For GaIn5N6 (P3m1), the question is which strain along [0001] under uniaxial stress gives a transverse strain of −0.11 % within 0.03 %. It is answered with PBE calculations, run in VASP 6.6.1. Runs are possible at -1, -0.5, +0.5 and +1 %, and not at any setting in between.

A first run is made at +1 %. It gives −0.25 %. Here the value is too low, and a crystal that is stretched in one direction usually shrinks across it. This points to +0.5 % as the next setting, which yields −0.13 %. This meets the target: at +0.5 %, the result is −0.13 %, after two runs in total.